Calculations with PBEsol in GPAW 26.7.0, done one candidate at a time, are used to find which of 11 crystals of space group P1 that contain sulfur has a volume per atom of 24.7 Å³ within 0.3 Å³. Each candidate's mean atomic mass, known beforehand, is given in the following table.

| candidate | mean atomic mass (u) |
|---|---|
| Sn5Pb3Te4Se2S2 | 121.7 |
| Al3GaTeSeS2 | 52.7 |
| Si3SnSe4S4 | 53.9 |
| Ge2SnS4O2 | 47.1 |
| Li2AlInSeS3 | 41.4 |
| KCrSbAsS7 | 46.6 |
| GeSnSe3S | 76.7 |
| GePbSeS3 | 75.8 |
| Rb4B4Se9S3 | 59.6 |
| AlGa3Te2Se2S2 | 71.3 |
| GeSnTeS3 | 69.2 |

Within crystals of space group P1 that contain sulfur, earlier results link a higher mean atomic mass to a larger volume per atom in most cases, which guides the choice of candidates. Starting with GeSnTeS3 gives 28.2 Å³. Too high a value calls for a lower mean atomic mass. The candidate Li2AlInSeS3, with 41.4 u, is calculated next and gives 21.9 Å³. On a straight line through the previous two results, the target falls at a mean atomic mass of about 53.8 u. Next is Si3SnSe4S4 (53.9 u), giving 25.1 Å³. Joining the two latest results by a straight line points to a mean atomic mass of roughly 52.3 u. Al3GaTeSeS2, with 52.7 u, is nearest among those left and yields 25.9 Å³. Against expectation, the result for Al3GaTeSeS2 moves away from the target, so mean atomic mass is not the only influence. Since the result exceeds the target, KCrSbAsS7 follows, its mean atomic mass being lower at 46.6 u. The result is 24.7 Å³. Here the crystal that was looked for is found, and no further candidates are needed.